### Locating the pressure at which ZrHfO4 (R-3m) attains a given volume per atom

The task is to find the pressure that brings the volume per atom of ZrHfO4 (R-3m) to 10.540 Å³ within 0.010 Å³. To this end, calculations were performed with AM05 in SIESTA 5.4.2. Calculations can be carried out only at the following settings: 0, 1.5, 3, 4.5 and 6 GPa.

The initial run was made at 0 GPa and produced 10.787 Å³. Because pressure lowers the volume per atom, a value that is too high indicates which side of the range to pursue. The run at 3 GPa was chosen on that basis and yields 10.662 Å³. On a straight-line estimate through the last two results, the target lies at about 5.9 GPa. The next run was therefore made at 6 GPa, the nearest possible setting, and gave 10.542 Å³. The result is within the tolerance, so no further runs are required.